A search by formation energy among crystals that contain strontium

We search 10 crystals that contain strontium for one whose formation energy equals −2.54 eV/atom within 0.10 eV/atom. Each candidate in turn gets a calculation with PBEsol in VASP.

For each candidate, the mean nearest-neighbour distance is already known from earlier calculations:

| candidate | mean nearest-neighbour distance (Å) |
|---|---|
| Sr2HfTiO6 (Amm2) | 2.072 |
| Sr2AuP (Heusler) | 3.212 |
| Sr2HfNbO6 (P2_1/c) | 2.137 |
| Sr2LaTaO6 (R-3) | 2.135 |
| SrCu2Sb2 (P4/nmm) | 2.756 |
| SrNi2As2 (I4/mmm) | 2.527 |
| SrMoO3 (I4/mcm) | 2.138 |
| SrAl2Ga2 (Imm2) | 2.726 |
| NaSr2NbS6 (Fm-3m) | 2.611 |
| BaSrSn2S6 (Imm2) | 2.640 |

Earlier results for crystals that contain strontium show that those with a larger mean nearest-neighbour distance mostly have a higher formation energy, and this guides the choice of the next candidate. A first calculation for Sr2HfNbO6 yields −3.21 eV/atom. Too low, so we pick a crystal with a larger mean nearest-neighbour distance, namely SrNi2As2 at 2.527 Å. It yields −0.71 eV/atom. A linear estimate gives a mean nearest-neighbour distance of about 2.242 Å. SrMoO3 comes nearest among the remaining candidates, with 2.138 Å, and its result is −2.54 eV/atom. So the search ends here, with the crystal it looks for.